We want to know at which strain along [11-20] under uniaxial stress the volume per atom of AlGa5As2P4 (P3m1) comes to 22.286 Å³, give or take 0.020 Å³. The calculations were done with PET-OMat-S in UPET 0.3.1. Keep in mind that we can run it at -1.6, -0.8, 0, +0.8 and +1.6 %, and at no other setting.

I started at 0 %, which gave 22.167 Å³. Up to now the value is too low. It is known that stretching a crystal usually gives it more volume. Following that, the search moves on to +0.8 %, where the result is 22.272 Å³. That meets the target within the tolerance, so there was no need to go further. In all, the search used two runs.